A Debye temperature of 299.3 K, within 10.0 K, is the target for a search among 12 crystals that contain oxygen. The calculations use PBE in VASP, one candidate after another. The table lists the known mean atomic mass of every candidate.

| candidate | structure | mean atomic mass (u) |
|---|---|---|
| Yb4S3O | Pm-3m | 100.5 |
| Gd2O3 | P-3m1 | 72.5 |
| YCoO3 | cubic perovskite | 39.2 |
| Mg4SiSnO8 | C2/m | 26.6 |
| HfWO4 | P4/mmm | 71.1 |
| BaNa2MgN2O8 | P-3 | 26.0 |
| ScAl2InO6 | P-3m1 | 31.0 |
| Ca2WSeO8 | I-4 | 39.2 |
| ZrSO | P2_13 | 46.4 |
| Na2AlInSi4O12 | C2 | 24.6 |
| Ca2TaAlO6 | P4/mmm | 38.4 |
| BaBe3O4 | P-62c | 28.5 |

For crystals that contain oxygen, earlier results link a higher mean atomic mass to a lower Debye temperature in most cases. The choice of the next candidate follows this trend.

First comes HfWO4. Its Debye temperature is 478.1 K. The result is too high. A crystal with a higher mean atomic mass follows, Yb4S3O at 100.5 u, and gives 297.9 K. This is the crystal that was looked for, and the search stops here.